Goal: find which of 12 crystals of space group P4/mmm that contain tin comes to an elastic constant C44 of 20 GPa, within 2 GPa. I ran r2SCAN in VASP, one candidate after another. Earlier calculations already give the formation energy for all candidates. Here they are:

```
candidate	formation energy (eV/atom)
NiPd2Sn	-0.34
NiAu2Sn	0.06
Sn2TeS	-0.24
NiPt2Sn	-0.35
CuPd2Sn	-0.36
LaSnPb2	-0.56
GeSnS2	-0.23
GeSnSe2	-0.24
CuSnPF	-0.73
KLaSn2O6	-2.41
AuPd2Sn	-0.32
GeSnTe2	-0.10
```

Among crystals of space group P4/mmm that contain tin, a higher formation energy has mostly gone with a lower elastic constant C44 in earlier results, so I let that guide which candidate to try.

I began with CuSnPF and got 23 GPa. To bring the value down I chose LaSnPb2, with a higher formation energy (-0.56 eV/atom). It gives 29 GPa. For LaSnPb2 the value went the wrong way despite its formation energy. The rule of thumb does not hold every time, and I carried on. Since the result is above the target, I picked NiPd2Sn, with a higher formation energy of -0.34 eV/atom. Its result is 78 GPa. NiPd2Sn did not follow the rule of thumb and moved away from the target, so formation energy alone does not decide it. The search goes on. Since the result is above the target, I picked NiAu2Sn, with a higher formation energy of 0.06 eV/atom. Its result is 19 GPa. That matches the target of 20 GPa within the tolerance, so this crystal is the one, found after four runs.